Runs with rev-vdW-DF2 in VASP are used to pin down the share of Te replaced by Se at which the density of PtTe (R-3m) equals 11.57 g/cm³, to within 0.01 g/cm³. We can run at 0, 12.5, 62.5, 87.5 and 100 % and at no other settings.

A first calculation at 12.5 % comes out at 11.54 g/cm³. The result falls short of the target, but one run alone says nothing about the direction, so 0 % is tried next and gives 11.56 g/cm³. Inside the tolerance, so no further runs are needed. Two runs in all.